### Locating the strain along [001] under uniaxial stress at which CuAg (P4/mmm) reaches a target density

We search for the strain along [001] under uniaxial stress at which the density of CuAg (P4/mmm) reaches 10.191 g/cm³ within 0.006 g/cm³, using MS2 calculations in VASP. The available settings are limited to -3, -1.5, 0, +1.5 and +3 %.

The first run, at +3 %, gives 10.088 g/cm³. We know that stretching a crystal usually lowers its density. As the present value is too low, the search continues with 0 % and obtains 10.143 g/cm³. From a straight line through the two most recent runs, the target lies at roughly -2.6 %. At -3 %, the closest available setting, we find 10.201 g/cm³. Between -3 % and 0 %, where the target lies, we try -1.5 % and obtain 10.187 g/cm³. The search therefore ends after four runs, since the result falls within the tolerance. Interpolating between the runs, we estimate that exactly 10.191 g/cm³ is reached at about -1.93 %.